Among 11 crystals that contain mercury, one with a band gap of 1.1 eV within 0.1 eV is sought. PBEsol+D3(BJ) calculations in SIESTA 5.4.2, one candidate at a time. From previous calculations, the candidates have the following mean nearest-neighbour distances:

```
candidate    structure  mean nearest-neighbour distance (Å)
ZnHgSe2          P-4m2                               2.4993
Cd2Hg6SeS7          Cm                               2.5255
Zn2CdHgS4         P3m1                               2.3813
HgAl2Se4           I-4                               2.4330
Mg3BeHg3S7         R3m                               2.3839
Zn3HgTe2Se2       P3m1                               2.5490
Al2HgS4            I-4                               2.2969
Hg3TeS2           P3m1                               2.5641
Cd2HgTe3          P3m1                               2.7666
Cu2HgSnSe4         I-4                               2.4488
CdHg3S4            R3m                               2.5224
```

Earlier results for crystals that contain mercury show that a larger mean nearest-neighbour distance mostly goes with a smaller band gap. This guides the choice of candidates. Starting with Zn3HgTe2Se2: band gap 0.0 eV. Since the target is undershot, the next candidate is Mg3BeHg3S7, whose mean nearest-neighbour distance is smaller at 2.3839 Å, and it returns 0.7 eV. Below the target, so a smaller mean nearest-neighbour distance is tried next. Al2HgS4, at 2.2969 Å, gives 2.5 eV. Linear estimate for mean nearest-neighbour distance: about 2.3646 Å. Next Zn2CdHgS4, the nearest remaining at 2.3813 Å: 0.8 eV. No match found. The wanted crystal should have a mean nearest-neighbour distance from 2.2969 Å to 2.3813 Å, and none of the remaining candidates lies there. The nearest result was that of Zn2CdHgS4, 0.8 eV.